# Finding the strain along [0001] under uniaxial stress that gives In4Au3Sn2 (P-3m1) the required mean nearest-neighbour distance

We want the strain along [0001] under uniaxial stress at which In4Au3Sn2 (P-3m1) has a mean nearest-neighbour distance of 2.903 Å, to within 0.001 Å. The runs below use PET-OMat-S in UPET 0.3.1. For this question, the choice is limited to 0, +0.75, +1.5 and +2.25 %, since those are the only settings at which runs are possible.

The first run, at 0 %, gives 2.891 Å.

The current value is too low, and stretching a crystal usually moves its atoms apart. This points to +0.75 % as the next setting. The run gives 2.896 Å.

A linear estimate from the last two runs puts the target near +1.80 %. We run at +1.5 %, the closest available setting, and get 2.900 Å.

Drawing a straight line through the last two results, the target falls at about +2.06 %. The nearest setting we can use is +2.25 %. It gives 2.903 Å.

This is acceptably close to the target of 2.903 Å, so the search is complete.